The biaxial strain in the (001) plane required for the mean nearest-neighbour distance of BaSrTi2O6 (Fm-3m) to reach 2.131 Å, within a tolerance of 0.002 Å, is located by a series of LDA runs in VASP. The accessible settings were limited to -1.5, 0, +1.5 and +3 %, and no intermediate values were considered.

The search is started at 0 %, where 2.116 Å is obtained.
The value obtained so far was too low. Since stretching a crystal usually moves its atoms apart, the search was moved to +1.5 %, where 2.123 Å was obtained.
From a straight line through the two most recent results, the target is expected at about +3.2 %. At +3 %, the nearest available setting, 2.130 Å is obtained.
The tolerance is therefore satisfied, and the search was completed after three runs.